### Picking a crystal by density among crystals of three elements

In this exercise, the density of 16 crystals of three elements is calculated one at a time with PBEsol in VASP 6.6.1 until one comes within 0.2 g/cm³ of 9.0 g/cm³. For every candidate, the mean atomic mass is already available:

```
candidate	structure	mean atomic mass (u)
SrGaSn	P6_3/mmc	92.0
GaInN2	Pmc2_1	53.1
Bi4TeSe	P-3m1	173.7
MnBeN2	P6_3/mmc	23.0
SiPb2C	Cm	113.6
Sc2GaN3	I4/mmm	33.6
MgCd3Te4	Cc	109.0
TaSi4Ge5	Cm	65.6
HfTiS4	Pc	59.1
Si2Ge5C	P-42m	53.9
Sc5VN6	P-3m1	30.0
MgRh4O8	R3m	43.4
GaB4N5	R3m	18.3
TiTaAl2	P4/mmm	70.7
In2NiO4	spinel	50.3
MgHgBi	P4/nmm	144.6
```

Earlier results for crystals of three elements show that those with a higher mean atomic mass mostly have a higher density, and this guides the choice. First, GaB4N5 is calculated, giving 4.4 g/cm³. With the value below the target, MgHgBi is chosen for its higher mean atomic mass of 144.6 u. It yields 9.6 g/cm³. Next, a linear estimate from the last two results gives a mean atomic mass of about 130.0 u, so SiPb2C (113.6 u) is calculated. It gives 8.9 g/cm³. Here the search ends, since this is the crystal we wanted.